**Screening crystals with the fluorite structure for a given volume per atom**

This section searches 11 crystals with the fluorite structure for a volume per atom of 16.1 Å³ within 0.6 Å³, calculating one candidate after another with r2SCAN in GPAW. The mean atomic mass of each candidate is already known and is listed below.

```json
[
  {"candidate": "SbO2", "mean atomic mass (u)": 51.25},
  {"candidate": "SrH2", "mean atomic mass (u)": 29.88},
  {"candidate": "SrF2", "mean atomic mass (u)": 41.87},
  {"candidate": "CaF2", "mean atomic mass (u)": 26.02},
  {"candidate": "HfCl2", "mean atomic mass (u)": 83.13},
  {"candidate": "NiPt2", "mean atomic mass (u)": 149.62},
  {"candidate": "MgF2", "mean atomic mass (u)": 20.77},
  {"candidate": "CaBr2", "mean atomic mass (u)": 66.63},
  {"candidate": "CaCl2", "mean atomic mass (u)": 36.99},
  {"candidate": "CoCu2", "mean atomic mass (u)": 62.01},
  {"candidate": "VH2", "mean atomic mass (u)": 17.65}
]
```

For crystals with the fluorite structure, earlier results indicate that the volume per atom is mostly larger where the mean atomic mass is higher. The search uses this as a guide.

Run 1: CaF2, 13.4 Å³.

Since the value lies below the target, SrF2 is chosen for its higher mean atomic mass of 41.87 u. It yields 16.2 Å³.

With this result the crystal matches the target of 16.1 Å³ within the tolerance, and the search stops.